The question here is at which strain along [100] under uniaxial stress the volume per atom of Ba2ZrTiO6 (P4/mmm) reaches 13.70 Å³, within 0.01 Å³. I answered it with rigid-ion Morse calculations in LAMMPS. We were limited to runs at -2, -1, 0, +1 and +2 %.

The search begins at 0 %. Here the result is 13.77 Å³. So far the result is too high. Since stretching a crystal usually gives it more volume, the next setting should be -1 %. The run with -1 % gives 13.70 Å³. This is within the tolerance. The search is complete.